## Finding the biaxial strain in the (0001) plane that gives TiSiC2 (P3m1) a chosen strain normal to the plane

At which biaxial strain in the (0001) plane does the strain normal to the plane of TiSiC2 (P3m1) come to −2.32 %, within 0.20 %? This is answered with calculations using r2SCAN in GPAW 26.7.0. The choice is limited to -2, -1, +1 and +2 %, because runs were possible only at these settings.

A first run at +1 % results in −1.10 %.

Up to this point the value was too high. It is known that a crystal that is stretched in a plane usually gets thinner across it, so the search moved to +2 % and obtained −2.26 %. This meets the target within the tolerance, which ended the search.